Finding a crystal with a given effective hole mass among crystals of three elements

Which of 9 crystals of three elements has an effective hole mass of 0.253 mₑ, within 0.050 mₑ? We calculate the effective hole mass for one candidate at a time, with r2SCAN in GPAW 26.7.0. The crystal structures come from an earlier relaxation with PBE. We already know the band gap of every candidate from earlier calculations. Here they are.

```
candidate	structure	band gap (eV)
ZrSi5C6	P3m1	1.16
RuAsP	Pmn2_1	0.60
AlInP2	P-4m2	1.95
YTaO4	P-4m2	2.84
SiTeO4	Cmmm	0.54
Mg2GeO4	P-3m1	4.02
B2PN	P3m1	0.64
Al3SbAs2	P3m1	1.07
Mg3Se2S	P3m1	3.26
```

Earlier data on crystals of three elements show a trend. Those with a larger band gap mostly also have a larger effective hole mass. We let this trend guide the search.

Mg3Se2S goes first. It gives 0.655 mₑ. This is too high. So we pick a crystal with a smaller band gap: YTaO4, with 2.84 eV. It gives 1.411 mₑ. The result for YTaO4 moves away from the target. This goes against the rule of thumb. So the band gap is not all that counts. The search goes on. We need a lower value, so we move to a smaller band gap. AlInP2 has 1.95 eV and gives 0.271 mₑ. That matches the target of 0.253 mₑ, and we stop here after three runs.